Which of 10 crystals of space group R-3m that contain sulfur has a maximum zone-centre phonon frequency without LO shift of 246.22 cm⁻¹, within 4.00 cm⁻¹? To find out, the maximum zone-centre phonon frequency without LO shift is calculated with LDA in CP2K 2026.2, one candidate at a time. Each candidate's volume per atom has been calculated before. The values are as follows.

| candidate | volume per atom (Å³) |
|---|---|
| TiSn3S8 | 21.39 |
| RbScS2 | 22.68 |
| RbLaS2 | 28.95 |
| RbYS2 | 25.42 |
| Y2Te2S | 27.99 |
| Sb2S3 | 22.74 |
| In2S3 | 21.24 |
| InTlS2 | 22.87 |
| GaS | 20.66 |
| PbSnS2 | 23.79 |

Among crystals of space group R-3m that contain sulfur, a larger volume per atom has mostly gone with a lower maximum zone-centre phonon frequency without LO shift in earlier results, and the search uses this to pick candidates.

1. We begin with GaS. Its maximum zone-centre phonon frequency without LO shift comes out as 368.39 cm⁻¹.
2. Since the result is too high, the search turns to RbLaS2, whose volume per atom is larger at 28.95 Å³. Its result is 246.46 cm⁻¹.

That is close enough to the target to end the search, after two runs, with this crystal.